This brief looks among 13 crystals that contain arsenic for one with a minimum direct gap of 2.08 eV, with a tolerance of 0.06 eV. Runs use G0W0@PBEsol in VASP 6.6.1, one candidate at a time. All calculations start from structures relaxed with PBE. The table shows the mean atomic mass, which is known for all candidates.

| candidate | structure | mean atomic mass (u) |
|---|---|---|
| BaLiAs | P-6m2 | 73 |
| GaAlAs2 | R3m | 62 |
| Sr2TlAsI2 | P-6m2 | 118 |
| B2SbAs | P3m1 | 55 |
| Al2AsP | P3m1 | 40 |
| Al4AsP3 | P-4m2 | 34 |
| Ga3AlAs4 | Pm | 67 |
| Al3As2P | I-4m2 | 44 |
| Ga3As2P | P3m1 | 65 |
| Al3GaSb2As2 | Fmm2 | 68 |
| Al3GaAs2P2 | Fmm2 | 45 |
| Al2In2SbAs2P | Pm | 73 |
| BAs | zinc blende | 43 |

Among crystals that contain arsenic, a higher mean atomic mass has mostly gone with a smaller minimum direct gap in earlier results. This guides which candidate I try next.

1. I start with B2SbAs, which gives 1.67 eV.
2. Too low. I pick Al3As2P, with a lower mean atomic mass of 44 u, and get 2.46 eV.
3. A straight line through the last two results puts the target at a mean atomic mass of about 49 u. Of those left, Al3GaAs2P2 comes nearest (45 u), and it gives 2.06 eV.

This is the crystal I was looking for, so the search ends here.